## Finding the biaxial strain in the (11-20) plane at which B2PN (P3m1) reaches a chosen maximum zone-centre phonon frequency without LO shift

In this exercise we ask at which biaxial strain in the (11-20) plane the maximum zone-centre phonon frequency without LO shift of B2PN (P3m1) reaches 978.8 cm⁻¹, within 3.0 cm⁻¹. We answer the question with PET-MAD-S 1.6 calculations in UPET 0.3.1. The set of possible settings is fixed: runs can be made at -1, 0, +1 and +2 %, but not at any other value.

The first calculation, at 0 %, yields 1001.2 cm⁻¹.

That is above the target, but one point is not enough to know in which direction to move. A second run at +1 % gives 978.8 cm⁻¹.

This meets the target of 978.8 cm⁻¹ within the tolerance, and the search is complete.